# Which thickness of a hydrogen-capped film with (110) faces yields the wanted ionisation energy in SiC (zinc blende)

Which thickness of a hydrogen-capped film with (110) faces gives SiC (zinc blende) an ionisation energy of 5.205 eV? A deviation of up to 0.003 eV is accepted. The ionisation energy is calculated with LDA in GPAW. All crystal structures had been relaxed with PBE before these calculations. The choice of setting is limited to 4.6, 9.3, 13.9 and 18.6 Å.

At 13.9 Å, the result is 5.213 eV. This is too high. With a single run the direction is unknown, so we test 18.6 Å and get 5.205 eV. Close enough to the target of 5.205 eV. The search ends after two runs.